Screening of crystals that contain sulfur for density

The objective is to find, among 12 crystals that contain sulfur, a crystal whose density is 5.5 g/cm³ within 0.1 g/cm³. Each candidate is calculated separately with PBE+D3(BJ) in VASP. The mean atomic mass of each candidate is already known and is listed below.

| candidate | structure | mean atomic mass (u) |
|---|---|---|
| NbW2SeS5 | Cm | 77.76 |
| La2SeS2 | P-3m1 | 84.18 |
| VSn2Se4S2 | Cm | 74.26 |
| YTaSe2S4 | Pm | 69.50 |
| HfTeS | P-6m2 | 112.72 |
| CsNaS | P4/nmm | 62.65 |
| As2Se2S | Cm | 67.97 |
| Sn2SeS3 | Pm | 68.76 |
| GeS2 | P6_3/mmc | 45.58 |
| In3TeSeS | Cm | 97.18 |
| BiSbS3 | Cm | 85.38 |
| BiSb3Te3Se2S | Cm | 114.71 |

For crystals that contain sulfur, earlier results indicate that the density is mostly higher where the mean atomic mass is higher. This trend is used to select the next candidate.

For NbW2SeS5, the first candidate, the calculated density is 7.2 g/cm³. With the result too high, a candidate with a lower mean atomic mass is selected, namely GeS2 at 45.58 u. It yields 4.2 g/cm³. Using a linear estimate from the last two results, the target corresponds to a mean atomic mass of about 59.52 u. CsNaS is closest with 62.65 u, and its calculation yields 3.5 g/cm³. Contrary to the rule of thumb, the result for CsNaS is further from the target than before. This shows that the mean atomic mass is not all that matters, and the search goes on. To raise the result, the next crystal has a higher mean atomic mass: VSn2Se4S2, at 74.26 u. Its calculation gives 5.5 g/cm³. This crystal meets the target of 5.5 g/cm³ within the tolerance and is the one sought.